Which of 8 crystals that contain gallium has a shear modulus of 135.0 GPa, within 3.0 GPa? Candidates are calculated one by one with MACE-MPA-0 in MACE. Candidates and their formation energy, from earlier calculations:

```
candidate,formation energy (eV/atom)
Ga4SbAsP2 (R3m),-0.298
Ga2CO (P3m1),-0.509
AlGa2N3 (Cmc2_1),-0.845
Ga3AlN4 (P3m1),-0.764
YAl6GaN8 (C2/m),-1.001
AlGa2InSb4 (Cm),-0.148
Mn3Ga2Co3 (R-3m),-0.107
Li4GaIn2Bi (R-3m),-0.299
```

Among crystals that contain gallium, those with a higher formation energy mostly have a lower shear modulus, according to earlier results. The choice follows that.

To begin, Ga3AlN4 was calculated. It gives 102.4 GPa.

Too low. A crystal with a lower formation energy comes next: YAl6GaN8, at -1.001 eV/atom. It gives 135.1 GPa.

Done in two runs: this crystal is the one that was looked for.